For Ga2O3 (C2/m), the question is which biaxial strain in the (001) plane brings the volume per atom to 10.37 Å³, within 0.02 Å³. This is answered by calculations with PBEsol in VASP. Runs are limited to -1.6, -0.8, 0, +0.8 and +1.6 %, and no intermediate settings are available.

The initial calculation at 0 % yields 10.58 Å³. Physically, stretching a crystal usually gives it more volume. As the value so far is too high, the next run was made with -1.6 %, which yields 10.36 Å³. This lies within the tolerance, and the search is complete after two runs in total.